The aim here is a volume per atom of 27.818 Å³ for InAs (zinc blende), to within 0.030 Å³, by adjusting the biaxial strain in the (001) plane. Each trial is a calculation with GFN1-xTB in tblite. The calculations can only be carried out at a fixed set of settings, namely -3, -2, -1 and 0 %.

We begin at 0 %, which gives 28.157 Å³.

It is known that stretching a crystal usually gives it more volume. Because the result obtained so far is too high, the next run uses -2 %, and it yields 27.810 Å³.

That result lies within the tolerance, and the search ends here, after two runs.

Between the calculated points, the exact value of 27.818 Å³ would fall at roughly -1.95 %.